Suppose we need a crystal with a band gap of 0.388 eV, within 0.020 eV, and we have 9 crystals that contain sulfur to choose from. The band gap is calculated with PBE+D3 in Quantum ESPRESSO, one candidate at a time. The structures used here were not relaxed with the same method but had been relaxed beforehand with PBE+D3(BJ). The table below gives the mean atomic mass of each candidate, a value we already know before the search begins.

```
candidate,mean atomic mass (u)
Ga2SeS (P-6m2),62.6
BiSbS3 (R3m),85.4
Al4Se3S (P3m1),47.1
InS (C2/m),73.4
SiS2 (CdI2 type),30.7
SnS2 (CdI2 type),60.9
GaS (R-3m),50.9
Ga2SeS (R3m),62.6
Ga3InSe3S (P3m1),74.1
```

Earlier work on crystals that contain sulfur shows a trend that helps here, since a higher mean atomic mass tends to come with a smaller band gap. Following this trend, we can pick the next candidate more sensibly.

A first calculation for Al4Se3S gives 1.227 eV.

The result is too high. Following our rule, we turn to BiSbS3, which has a higher mean atomic mass of 85.4 u, and obtain 0.383 eV.

So this is the crystal we were looking for, with a result close enough to 0.388 eV. The search took two runs.